I looked for a crystal among 12 crystals of space group R-3m whose band gap is 1.0 eV, allowing 0.2 eV either way, using HSE06 in VASP on one candidate at a time. Below is the mean nearest-neighbour distance of each candidate, taken from earlier calculations.

\begin{tabular}{lr}
\hline
candidate & mean nearest-neighbour distance (Å) \\
\hline
LiInS2 & 2.637 \\
Cs2Pb2O3 & 2.474 \\
NaN3 & 1.510 \\
Al4C3 & 1.960 \\
ScCuS2 & 2.253 \\
Mg2TeS & 2.738 \\
KGaO2 & 2.195 \\
AlAgO2 & 1.966 \\
Pb2SeS & 3.016 \\
AlCuS2 & 2.216 \\
ZnSnN2 & 2.216 \\
Li4BrN & 2.098 \\
\hline
\end{tabular}

In earlier results for crystals of space group R-3m, the mean nearest-neighbour distance and the band gap mostly move in opposite directions, with a larger mean nearest-neighbour distance usually meaning a smaller band gap. This guides my choice. For AlAgO2, the first candidate, I get 2.9 eV. The result is too high. Next is Cs2Pb2O3, whose mean nearest-neighbour distance is larger at 2.474 Å, and it gives 2.1 eV. Too high, so I move to a larger mean nearest-neighbour distance and pick Mg2TeS (2.738 Å). The result is 1.0 eV. The result is close enough to 1.0 eV, which makes this the crystal I was after.